On the choice of strain along [0001] under uniaxial stress for a specified volume per atom in SrSb2O6 (P-31m)

The target is a volume per atom of 15.165 Å³ for SrSb2O6 (P-31m), with a tolerance of 0.020 Å³. The strain along [0001] under uniaxial stress is varied between runs, each calculated with PBE+D3(BJ) in CP2K. At settings other than -3, -2, -1 and 0 %, no runs could be done.

At -2 %, the first calculation yields 15.024 Å³. It is known that stretching a crystal usually gives it more volume. With the current value too low, the search therefore moves to -1 %, where the result is 15.128 Å³. The change was in the right direction but insufficient, so the setting is moved further to 0 %. This gives 15.231 Å³. The search ends without a setting that satisfies the tolerance. The results for -1 % and 0 %, which are neighbours in the available range, enclose the target of 15.165 Å³. The closer one belongs to -1 % and equals 15.128 Å³. The linear estimate for the target is -0.6 %.